# A crystal among crystals of space group Cm with the target maximum zone-centre phonon frequency without LO shift

I went looking among 14 crystals of space group Cm for one with a maximum zone-centre phonon frequency without LO shift of 387.34 cm⁻¹ (tolerance 10.00 cm⁻¹), running UPET 0.3.1 with PET-OMAD-S on one candidate after another.

The mean atomic mass is already known for every candidate, and I list it below.

```json
[
  {"candidate": "Li3V3SeS5", "mean atomic mass (u)": 34},
  {"candidate": "GaInS3", "mean atomic mass (u)": 56},
  {"candidate": "HfTiC2", "mean atomic mass (u)": 63},
  {"candidate": "YGa2InN4", "mean atomic mass (u)": 50},
  {"candidate": "In4AsP3", "mean atomic mass (u)": 78},
  {"candidate": "AlB5As3N3", "mean atomic mass (u)": 29},
  {"candidate": "WSiSn", "mean atomic mass (u)": 110},
  {"candidate": "ZrSi2Ge3", "mean atomic mass (u)": 61},
  {"candidate": "TaReWP3", "mean atomic mass (u)": 107},
  {"candidate": "GaInSb2", "mean atomic mass (u)": 107},
  {"candidate": "Si3Ge7C2", "mean atomic mass (u)": 51},
  {"candidate": "YSc3InN5", "mean atomic mass (u)": 41},
  {"candidate": "Y3Sc4N7", "mean atomic mass (u)": 39},
  {"candidate": "NbWSi2Ge2", "mean atomic mass (u)": 80}
]
```

Earlier results for crystals of space group Cm show that those with a higher mean atomic mass mostly have a lower maximum zone-centre phonon frequency without LO shift, so I used that to guide my choice.

First up was TaReWP3, at 433.23 cm⁻¹. That was too high. I tried WSiSn next, with a mean atomic mass of 110 u, which is higher, and found 382.82 cm⁻¹. So this one fits, and I did not need to look further.